**Screening films that contain selenium for a target ionisation energy**

We are given 10 films that contain selenium and wish to find one whose ionisation energy lies within 0.04 eV of 5.50 eV. The ionisation energy is computed for a single candidate at a time, with LDA in GPAW 26.7.0.

For each candidate the mean nearest-neighbour distance has been calculated before, and the values are listed in the table.

| candidate | crystal structure | film | mean nearest-neighbour distance (Å) |
|---|---|---|---|
| Bi2Se3(100) | Pnma | 11.6 Å | 2.754 |
| Pt2TeSeS2(010) | Cm | 3.8 Å | 2.259 |
| Hg2TeSe(11-20) | P3m1 | 6.6 Å | 2.624 |
| TlSe(101) | I4/mcm | 5.2 Å | 2.763 |
| ZnSe(110) | zinc blende | 7.9 Å | 2.361 |
| K2Se3(110) | Cmc2_1 | 6.0 Å | 2.691 |
| LiBSe2(11-20) | P3m1 | 5.3 Å | 2.064 |
| Pb3SeS2(11-20) | P-3m1 | 4.2 Å | 2.687 |
| K2Se(111) | antifluorite | 12.9 Å | 3.217 |
| Pb2TeSe(11-20) | R-3m | 4.4 Å | 2.838 |

Among films that contain selenium, a larger mean nearest-neighbour distance has mostly gone with a lower ionisation energy in earlier results, and this guides which candidate to try.

Take TlSe(101) first. Its calculated ionisation energy is 4.75 eV.

To bring the value up, we move to ZnSe(110), whose mean nearest-neighbour distance of 2.361 Å is smaller. Its result is 5.82 eV.

The result is above the target. The next candidate should have a larger mean nearest-neighbour distance, and Hg2TeSe(11-20), at 2.624 Å, gives 5.50 eV.

This crystal is therefore the one we wanted, found after three runs.